Calculations with PBEsol in Quantum ESPRESSO 7.5 determine the share of W replaced by Mo at which the formation energy of ReW3 (Pm-3n) comes to 0.033 eV/atom, within 0.001 eV/atom. The available settings are limited to 0, 33.3, 83.3 and 100 %.

The search starts at 83.3 %, which gives 0.008 eV/atom. Too low, but the direction is not yet known, so the next run is at 100 %. It gives 0.007 eV/atom.

That step led away from the target, so the search turns to 33.3 % and obtains 0.019 eV/atom. Continuing in the same direction, the next run at 0 % gives 0.033 eV/atom. This meets the target of 0.033 eV/atom within the tolerance, and the search stops after four runs.